Using PBEsol in GPAW, we look for the biaxial strain in the (110) plane that brings the density of SnO2 (rutile) to 6.635 g/cm³, allowing a tolerance of 0.030 g/cm³. No settings other than -2.4, -1.2, 0, +1.2 and +2.4 % were considered in the runs.

We begin at 0 %, where the calculation yields 6.885 g/cm³. The current value is too high, and the physics offers a clear guide here: stretching a crystal usually lowers its density. Following this, the search turns to +1.2 %, where the value is 6.753 g/cm³.

A linear estimate from the last two results places the target near +2.3 %. We therefore run at +2.4 %, the closest available setting, and obtain 6.625 g/cm³. With the result now inside the tolerance, the search ends. It required three runs in all.